We are looking for a crystal among 10 crystals of space group P-6m2 that contain arsenic whose volume per atom is 20.813 Å³, to within 0.400 Å³. Each candidate is calculated with r2SCAN in VASP, one after the other. Below is the mean atomic mass of each candidate, which is available before any of the new calculations.

```
candidate,mean atomic mass (u)
Zn3GaAs2P,63.8
Sr2TlAsI2,118.1
Lu4AsPSe3,115.9
Ba2CuAuAs2,114.2
BaLiAs,73.1
Cd2AsBr,94.9
CsZnAs,91.1
Mg4As2Te,53.5
Sr2Au2AsP,112.5
Fe4AsC2Cl,44.7
```

Among crystals of space group P-6m2 that contain arsenic, a higher mean atomic mass has mostly gone together with a larger volume per atom in earlier results. That trend helps decide which candidate to try next.

We started with BaLiAs, which gives 27.385 Å³. That is too high, so the next candidate should have a lower mean atomic mass. We chose Fe4AsC2Cl, whose mean atomic mass is 44.7 u, and it gives 11.514 Å³. A linear estimate from the two most recent results gives a mean atomic mass of about 61.3 u. The nearest remaining crystal is Zn3GaAs2P, with 63.8 u, and it gives 19.893 Å³. The search has ended without a match. Taken together, the results so far and the rule that guided the search place the wanted crystal at mean atomic mass between 63.8 u and 73.1 u, but none of the untried candidates falls in that range. The nearest result came from Zn3GaAs2P, at 19.893 Å³.